Calculations with PBEsol in VASP are used to find the pressure at which the volume per atom of HgSnPb2 (Cm) equals 27.54 Å³ to within 0.10 Å³. Only the settings 0, 1.5, 3, 4.5 and 6 GPa were available for the runs.

Starting at 1.5 GPa, the calculation gives 26.76 Å³. It is known that pressure lowers the volume per atom. With the present value too low, the next run therefore uses 0 GPa, which yields 27.53 Å³. This is within the tolerance, so the search ends here.